At which biaxial strain in the (001) plane does the strain normal to the plane of Zn5TeSe3S (Imm2) come to -0.856 %, within 0.200 %? We find out with PET-OMAD-S in UPET 0.3.1. Our data set gives results at -1.6, -0.8, +0.8 and +1.6 % only.

The first run, at -0.8 %, gives 0.944 %. Our current result is too high. Because a crystal that is stretched in a plane usually gets thinner across it, we choose +0.8 % next. That run gives -0.969 %. We are within the tolerance now, and the search stops after two runs. To hit -0.856 % exactly, the setting would be about +0.705 %, by interpolation between the runs.